### Lattice parameter c of HfPbSO2 (P4/mmm) as a function of pressure

The question addressed here is at which pressure the lattice parameter c of HfPbSO2 (P4/mmm) comes to 5.0549 Å within 0.0100 Å. Calculations with PBE in CP2K provide the answer. Calculations are available only at the settings 0, 3, 6 and 12 GPa.

The search begins at 12 GPa, where the result is 4.9618 Å. Physical reasoning fixes the next step. The present value is too low, and pressure usually shortens the lattice parameters, so the search continues with 6 GPa, giving 5.0594 Å. This satisfies the tolerance, which concludes the search. An interpolation between the runs gives about 6.28 GPa for a value of precisely 5.0549 Å.